We look among 11 crystals that contain tin for one with a minimum direct gap of 0.524 eV, to within 0.100 eV. Each candidate is calculated separately with rSCAN in VASP. Before these calculations, all structures had been relaxed with r2SCAN. The mean atomic mass is already known for every candidate and is listed below.

```
candidate   structure  mean atomic mass (u)
MgSnAs2         I-42d                 73.21
SnO2           P6_222                 50.24
Si3Sn            Fmm2                 50.74
Si4GeSn3        P-43m                 67.64
TiSnPb2O6      P4/mmm                 67.70
GeSn4PbTe6       C2/m                126.69
GeSnO4             C2                 42.56
HfSnPb2O6      P4/mmm                 80.76
SiGeSn2O8        Pmmm                 38.84
ZnSn2Pb3S6       P4mm                 93.06
SnO2           P3_121                 50.24
```

For crystals that contain tin, previous results indicate that the minimum direct gap mostly falls as the mean atomic mass rises: a higher mean atomic mass tends to mean a smaller minimum direct gap. The choice of candidate follows this trend.

First up is SiGeSn2O8, with a calculated minimum direct gap of 2.033 eV. Too high. We move to a crystal with a higher mean atomic mass, namely MgSnAs2 (73.21 u), which gives 0.935 eV. According to a straight line through the two most recent results, the target corresponds to a mean atomic mass of about 86.08 u. The candidate closest to this value is HfSnPb2O6, with 80.76 u, and it produces 2.985 eV. HfSnPb2O6 did not follow the rule of thumb and moved the result away from the target. We continue, keeping in mind that mean atomic mass is not the whole story. Since the value is too high, the next choice is GeSn4PbTe6, whose mean atomic mass of 126.69 u is higher. It yields 0.344 eV. Since the value is too low, the next choice is ZnSn2Pb3S6, whose mean atomic mass of 93.06 u is lower. It yields 0.445 eV. That result is within the tolerance, so this crystal is the one sought.